# Choosing the pressure for a target density in LaAgO3 (cubic perovskite)

We want to know at what pressure the density of LaAgO3 (cubic perovskite) comes to 7.3 g/cm³, give or take 0.1 g/cm³. To find out, we run SevenNet-l3i5 in SevenNet. The available settings are 0, 5, 10 and 15 GPa. Nothing in between can be computed.

Starting at 0 GPa, we obtain 7.1 g/cm³. The result so far is too low. Since pressure raises the density, the next run uses 10 GPa, which gives 7.5 g/cm³. A straight line through the last two runs reaches the target at about 5.0 GPa. The nearest setting available is 5 GPa, which gives 7.3 g/cm³. This value is close enough to the target, and we stop after three runs.